Matching a required electron affinity within sheets that contain selenium

Among 13 sheets that contain selenium, I looked for one with an electron affinity of 3.522 eV to within 0.080 eV, running LAK in VASP on one candidate after the other. The crystal structures were relaxed with PBE+D3(BJ) beforehand, and these calculations use those geometries. Earlier calculations give the band gap for every candidate, listed below.

| candidate | form | band gap (eV) |
|---|---|---|
| GaSe | turned 180°, Se over Ga | 2.241 |
| SnSeS | 3 layers | 1.363 |
| Mo2Se3S | 2 layers | 1.373 |
| SnSe2 | 4 layers | 1.146 |
| ZrSn3Se8 | 2 layers | 0.763 |
| WMoSe4 | 2 layers | 1.361 |
| ZrHfSeS3 | 2 layers | 1.255 |
| MoSe2 | single layer | 1.714 |
| Bi2Te2Se | 3 layers | 0.696 |
| GeSeS | 2 layers | 0.361 |
| WSe2 | 2 layers | 1.487 |
| GeSn2Se6 | 3 layers | 0.887 |
| Mo2SeS3 | 2 layers | 1.424 |

For sheets that contain selenium, earlier results link a larger band gap to a smaller electron affinity in most cases. This is used to pick the next candidate.

For WMoSe4, the first candidate, the result is 3.813 eV. Too high. The next candidate is Mo2SeS3, whose band gap is larger at 1.424 eV, and it gives 4.451 eV. The value for Mo2SeS3 went away from the target despite its band gap, so that property alone does not settle it. The search goes on from here. To bring the value down, the next candidate has a larger band gap: GaSe (2.241 eV). The result is 3.536 eV. With this result inside the tolerance, the search is complete after three runs.